Calculations with PBEsol+D3(BJ) in SIESTA are used to determine the share of Li replaced by Na at which the band gap of Li2O (antifluorite) comes to 4.97 eV, within a tolerance of 0.10 eV. The settings available for the runs are limited to 0, 25, 62.5, 87.5 and 100 %.

At 62.5 %, the initial run gives a value of 2.88 eV. Because the value falls short of the target and one point alone does not reveal the trend, we add a run at 0 %, which yields 4.97 eV. This lies within the tolerance of the target, so the search ends here.